Using PBE in SIESTA, we compute the Debye temperature of 13 crystals of space group P-3m1 one by one until a candidate reaches 149.1 K within 20.0 K.

We list the volume per atom of all candidates, taken from earlier calculations, in the table below.

| candidate | volume per atom (Å³) |
|---|---|
| BaCd2Sb2 | 32.738 |
| Mg3P2 | 19.961 |
| ScTaS2 | 16.385 |
| Cs4In3TlI8 | 51.469 |
| NaLiNb2O4 | 10.523 |
| BaCd2As2 | 27.982 |
| KTlCl2 | 32.600 |
| Li2SnN2 | 10.623 |
| KTlI2 | 44.390 |
| NaLiTa2O4 | 10.490 |
| ZnPtGe2 | 18.779 |
| CsAu3O2 | 26.831 |
| KTlBr2 | 37.028 |

The choice of candidates follows a trend seen in earlier results for crystals of space group P-3m1. In these, a larger volume per atom usually comes with a lower Debye temperature.

The search begins with Cs4In3TlI8, which yields 90.9 K. The value falls short of the target. We therefore choose KTlI2, whose volume per atom is smaller at 44.390 Å³, and obtain 100.4 K. To bring the value up, we move to KTlBr2, which has a smaller volume per atom (37.028 Å³). Its result is 121.9 K. A straight line through the last two results puts the target at a volume per atom of about 27.714 Å³. Of the remaining candidates, BaCd2As2 comes closest (27.982 Å³) and gives 238.7 K. A linear estimate from the last two results places the target near a volume per atom of 34.921 Å³. The nearest remaining candidate, BaCd2Sb2 with 32.738 Å³, yields 161.5 K. This crystal fulfils the criterion, which concludes the search.